Using Quantum ESPRESSO at the PBE level, we search for the pressure at which the lattice parameter a of SiGe2Pb3 (P3m1) equals 4.497 Å within 0.003 Å. The set of settings at which runs were possible comprises 0, 0.5, 1 and 1.5 GPa and no others.

An initial calculation at 0 GPa yields 4.516 Å.

The current value is too high. As pressure usually shortens the lattice parameters, the appropriate next setting is 1 GPa, for which the calculation returned 4.478 Å.

A linear estimate based on the last two runs places the target near 0.50 GPa. The closest available setting is 0.5 GPa, which yields 4.497 Å.

This value lies within the tolerance, and the search therefore ends after three runs.